Can one of 10 crystals of space group P3m1 reach a transverse speed of sound of 4.658 km/s? A match within 0.090 km/s counts. We test candidates one after another with PET-OMat-S, run in UPET.

The mean atomic mass of every candidate is already known. The table lists it.

| candidate | mean atomic mass (u) |
|---|---|
| Al4Ir2Ru2Mo | 87.83 |
| Ni2AgRh | 82.04 |
| Ga3P2N | 47.52 |
| ZrSiC2 | 35.83 |
| Zr2HfTaNb2N6 | 67.65 |
| Al4GaIn7N12 | 47.89 |
| AlGa2N3 | 34.74 |
| VWN2 | 65.70 |
| Ga2AsP | 61.34 |
| Ni2PtIrSi2 | 93.48 |

Earlier results for crystals of space group P3m1 show a pattern. Those with a higher mean atomic mass mostly have a lower transverse speed of sound. This guides the choice of the next candidate.

1. For VWN2, the first candidate, the transverse speed of sound is 4.512 km/s.
2. To bring the value up, we need a lower mean atomic mass. Ga2AsP has 61.34 u and gives 3.028 km/s.
3. Ga2AsP breaks the rule of thumb. Its result is further from the target. Other things besides the mean atomic mass matter. The search continues. To bring the value up, we need a lower mean atomic mass. AlGa2N3 has 34.74 u and gives 4.719 km/s.

The result is within the tolerance of the target value. This crystal is the answer.